### The Young's modulus of Sn3N4 (I-43d) as a function of share of Sn replaced by Ge

Using MACE-MPA-0 in MACE 0.3.16, we search for the share of Sn replaced by Ge at which Sn3N4 (I-43d) has a Young's modulus of 206.58 GPa, to within 6.00 GPa. Calculations are available only at 0, 66.7, 83.3 and 100 %.

At 66.7 %, the first calculation yields 174.32 GPa.

With the value too low and only one point available, the direction is unclear. A second run at 100 % gives 231.67 GPa.

A straight line through the last two runs reaches the target at about 85 %. The nearest available setting, 83.3 %, gives 205.38 GPa.

This result lies within the tolerance, which ends the search after three runs.